13 crystals of space group P6/mmm are candidates. Target volume per atom: 41.7 Å³, within 1.0 Å³. Each is calculated in turn with PBE in VASP.

Candidates and their known mean atomic mass:

| candidate | mean atomic mass (u) |
|---|---|
| Li2ZrO2 | 27 |
| LiPr3N2 | 76 |
| TaF | 100 |
| Sn3TeS2 | 91 |
| Rb2Ag3 | 99 |
| B3C | 11 |
| CaSn3N2 | 71 |
| LuY3Cl2 | 85 |
| Zn2Se | 70 |
| AlIn2Sb2As | 96 |
| CrCd2 | 92 |
| Zn2SnN3 | 49 |
| Si5C | 25 |

Earlier results for crystals of space group P6/mmm show that those with a higher mean atomic mass mostly have a larger volume per atom. This guides the choice.

The first candidate, Zn2SnN3, gives 22.5 Å³. The value lies below the target, and a candidate with a higher mean atomic mass is taken: AlIn2Sb2As (96 u), which gives 41.6 Å³. This crystal meets the target of 41.7 Å³ within tolerance. Search ends.